The task here is to find the share of La replaced by Y at which LaAlO3 (cubic perovskite) has a lattice parameter a of 3.742 Å, allowing 0.005 Å either way. The calculations use SevenNet-0 in SevenNet 0.13.0. I can only run the calculation at the following settings: 0, 25, 50, 75 and 100 %.

My first run is at 100 %. The result is 3.716 Å. At the extreme setting I started from, the result was too low. With just one direction left open, 75 % is next, and it gives 3.741 Å. With this I have reached 3.742 Å within the tolerance, after two runs in all.